At what strain along [001] under uniaxial stress does TiN (rock salt) have a volume per atom of 9.61 Å³, within 0.01 Å³? MACE-MPA-0 runs in MACE are used to find out. Runs are possible only at 0, +1.2, +2.4 and +3.6 %.

Starting at 0 % yields 9.53 Å³. The value so far is too low. Since stretching a crystal usually gives it more volume, the next setting is +1.2 %. It gives 9.61 Å³. Here the search ends, since the result is within the tolerance.